BP (wurtzite): finding the share of P replaced by Sb that gives a chosen density

This search looks for the share of P replaced by Sb that brings the density of BP (wurtzite) to 5.472 g/cm³, with a tolerance of 0.100 g/cm³, using PET-OMat-S+D3(BJ) calculations run in UPET. The available settings for this search are 0, 16.7, 66.7, 83.3 and 100 %, so the answer has to be taken from these alone.

We begin at 83.3 %, which yields 5.882 g/cm³.

Because the value lies above the target and the direction is not yet known, we add a run at 66.7 %. It yields 5.531 g/cm³.

The search ends here, since 5.531 g/cm³ at 66.7 % lies within the tolerance.